For 9 crystals of three elements, the question is which one has a mean nearest-neighbour distance of 2.125 Å, give or take 0.020 Å. The mean nearest-neighbour distance of each candidate is calculated in turn with SevenNet-0 in SevenNet 0.13.0.

Below, each candidate is shown with its mean atomic mass, which is available in advance.

| candidate | structure | mean atomic mass (u) |
|---|---|---|
| Si3GeSn2 | Imm2 | 65.7 |
| ZnPt3S6 | Cmmm | 84.3 |
| VFeNi6 | Cmmm | 57.4 |
| AlGaO3 | R3c | 28.9 |
| NiCu2Ag | P4mm | 73.4 |
| Sc3AlN4 | P4/mmm | 27.2 |
| Zn3CdS4 | Pm | 54.6 |
| HfTaW | Imma | 181.1 |
| Ca3SiO | Imma | 32.9 |

Earlier results for crystals of three elements show that those with a higher mean atomic mass mostly have a larger mean nearest-neighbour distance. This guides the choice of candidates.

First in line is VFeNi6, with a mean nearest-neighbour distance of 2.489 Å.

Since the value is above the target, a candidate with a lower mean atomic mass is chosen: Sc3AlN4, at 27.2 u. Its result is 2.132 Å.

That makes it the crystal sought, and the search stops after two runs.